This section asks which strain along [001] under uniaxial stress gives LiF (rock salt) a minimum direct gap of 11.42 eV, within 0.01 eV. Each run is an HSE06@PBE calculation in GPAW. We used crystal structures relaxed earlier with PBEsol. Runs can be carried out at -0.8, 0, +0.8 and +1.6 % but not in between or beyond these settings.

A first calculation at 0 % yields 11.48 eV. The value is above the target. One run alone cannot tell us the direction, so we try +1.6 % next and obtain 11.37 eV. A straight line through the last two runs reaches the target at about +0.87 %. The nearest available setting is +0.8 %, which gives 11.42 eV. With the result inside the tolerance around the target of 11.42 eV, the search is complete.